On the share of Te replaced by S required for a chosen lattice parameter c in CdHgTeSe (Pmm2)

The task is to determine the share of Te replaced by S that brings the lattice parameter c of CdHgTeSe (Pmm2) to 6.2630 Å ± 0.0200 Å, by calculations with PBE in CP2K. Results can be obtained at 0, 25, 50, 75 and 100 %, but not at intermediate settings.

Run one is made at 75 % and gives 6.1858 Å.
This is too low, and one run does not show which direction to take. A second run at 50 % gives 6.2697 Å.
This meets the tolerance. The search is complete.